Calculations with PET-MAD-S 1.6+D3(BJ) in UPET 0.3.1 were used to determine at which biaxial strain in the (001) plane the volume per atom of BiSb3Te5Se (R3m) comes to 32.1 Å³, within 0.1 Å³. Runs are available at -3, -2, -1 and 0 % and at no other settings, which means the setting in question can only be one of these.

The search begins at -3 %, where the result is 31.4 Å³. It is known that stretching a crystal usually gives it more volume. With the current value too low, this pointed the search toward -1 %, and the run there gave 32.1 Å³. This lies within the tolerance, so the search ends here after two runs.